# Finding the pressure for a target basal-plane lattice thermal conductivity at 300 K in GeO2 (rutile)

At which pressure does the basal-plane lattice thermal conductivity at 300 K of GeO2 (rutile) come to 43.73 W/(m K), within 0.50 W/(m K)? This is answered with calculations in VASP, using PBEsol. Calculations are available only at 0, 2, 4 and 8 GPa.

We begin with a run at 0 GPa. This gives 33.77 W/(m K). The first run was made at a setting at one end of the range, and its value was too low, so only settings on one side remain. The next run therefore uses 2 GPa, which gives 36.57 W/(m K). A straight line through the last two runs reaches the target at about 7.1 GPa. The nearest available setting is 8 GPa. It gives 43.67 W/(m K). This is within the tolerance of the target. The search stops here.